# Matching a target minimum direct gap among crystals that contain tin

Calculations with HSE06@PBE in GPAW 26.7.0 were made for one candidate after another, to find among 15 crystals that contain tin one with a minimum direct gap of 1.3 eV within 0.2 eV. The crystal structures had been relaxed beforehand with r2SCAN. The mean atomic mass was already known for every candidate, as listed below.

| candidate | structure | mean atomic mass (u) |
|---|---|---|
| ZrHfSn2O6 | Pmm2 | 60 |
| SnPb2Te2Se | P-3m1 | 145 |
| KSn2Cl5 | I4/mcm | 57 |
| KSnP | P6_3mc | 63 |
| SnC | zinc blende | 65 |
| Si3SnO8 | Cmmm | 28 |
| BaZr2SnO6 | I-42m | 53 |
| SnSiO4 | P-6m2 | 35 |
| Al2Sn2O7 | C2/m | 37 |
| Si7SnC8 | Cm | 26 |
| CsRbSn2Br6 | P4/mmm | 94 |
| CaSnF6 | Fm-3m | 34 |
| ZnSnPbSe4 | I-4 | 101 |
| MgSnTeSe | Ima2 | 87 |
| SrSn2PbO6 | Fm-3m | 63 |

Among crystals that contain tin, a higher mean atomic mass had mostly gone with a smaller minimum direct gap in earlier results, and the candidates were chosen accordingly.

First, SnSiO4 was calculated, giving 4.8 eV. Since the value was above the target, the search moved to a higher mean atomic mass with CsRbSn2Br6, at 94 u, which gave 0.9 eV. A linear estimate from the last two results placed the target near a mean atomic mass of 88 u. The closest remaining candidate was MgSnTeSe, at 87 u, which gave 0.6 eV. MgSnTeSe did not follow the expected trend. Its result lay further from the target, showing that more than the mean atomic mass mattered, and the search continued from there. Since the value was below the target, the search moved to a lower mean atomic mass with SnC, at 65 u, which gave 1.5 eV. This crystal met the tolerance, and the search stopped after four runs.